I am searching 9 crystals that contain tellurium for a band gap of 2.143 eV, within 0.100 eV, calculating one candidate at a time with r2SCAN50 in VASP 6.6.1. Candidates with their mean atomic mass, known in advance:

<table>
<tr><th>candidate</th><th>structure</th><th>mean atomic mass (u)</th></tr>
<tr><td>MgHg3Te4</td><td>P-43m</td><td>142.06</td></tr>
<tr><td>HgTe</td><td>zinc blende</td><td>164.09</td></tr>
<tr><td>GaHgSbTe</td><td>R3m</td><td>129.92</td></tr>
<tr><td>ZnHg3Te4</td><td>P-43m</td><td>147.19</td></tr>
<tr><td>BeTe</td><td>zinc blende</td><td>68.31</td></tr>
<tr><td>ZnTe</td><td>zinc blende</td><td>96.49</td></tr>
<tr><td>CaTe</td><td>zinc blende</td><td>83.84</td></tr>
<tr><td>Hg3PbTe4</td><td>P-43m</td><td>164.92</td></tr>
<tr><td>CdTe</td><td>zinc blende</td><td>120.00</td></tr>
</table>

Earlier results for crystals that contain tellurium show that those with a higher mean atomic mass mostly have a smaller band gap. I use this to choose the next candidate.

Candidate 1 is ZnHg3Te4. Result: 2.587 eV. The result is above the target, so I picked HgTe, with a higher mean atomic mass of 164.09 u. Result: 2.183 eV. That matches 2.143 eV within tolerance, so I have my crystal.